Which of 10 crystals that contain indium has a formation energy of -0.3258 eV/atom, within 0.0800 eV/atom? We calculate the formation energy for one candidate at a time, with MACE-MPA-0 in MACE 0.3.16. We already know the volume per atom of every candidate from earlier calculations. Here they are.

\begin{tabular}{lrr}
\hline
candidate & structure & volume per atom (Å³) \\
\hline
In4SbP3 & I-42m & 28.7 \\
InAg3O2 & Pmma & 19.3 \\
MgGaInO4 & R3m & 12.1 \\
LaScInBiO6 & Pm & 15.2 \\
In4Sb2AsP & Cm & 32.0 \\
AlGaIn3Sb5 & Cm & 33.4 \\
Al4Ga3InN8 & Cm & 11.7 \\
GaIn4Sb3As2 & R3m & 32.3 \\
Sc4AlIn3N8 & Pm & 11.7 \\
In2PO5 & P-1 & 13.2 \\
\hline
\end{tabular}

For crystals that contain indium, earlier results link the two properties: when the volume per atom is larger, the formation energy is mostly higher. We choose candidates with this in mind. In4Sb2AsP goes first. It gives -0.1443 eV/atom. Above the target. Next comes InAg3O2, with a smaller volume per atom of 19.3 Å³. It gives -0.2799 eV/atom. This crystal meets the target. No further calculation is needed.